The aim here is to find at which biaxial strain in the (001) plane the mean nearest-neighbour distance of ZnTl2GeSe4 (I-42m) comes to 2.609 Å, within 0.001 Å. I answer this with PBEsol calculations in VASP. Calculations can be carried out only at the following settings: -2, -1, 0, +1 and +2 %.

I began at 0 % and obtained 2.606 Å. With the result below the target and no direction yet known, I tried -2 % next, which gave 2.613 Å. From a linear estimate through the last two points, the target should lie at roughly -0.9 %. I chose -1 % as the nearest available setting, which gave 2.609 Å. This lies within the tolerance around the target of 2.609 Å, so I ended the search after three runs.

The runs discussed so far are summarised below, in the order in which I made them.

```
strain (%)  mean nearest-neighbour distance (Å)
0                                         2.606
-2                                        2.613
-1                                        2.609
```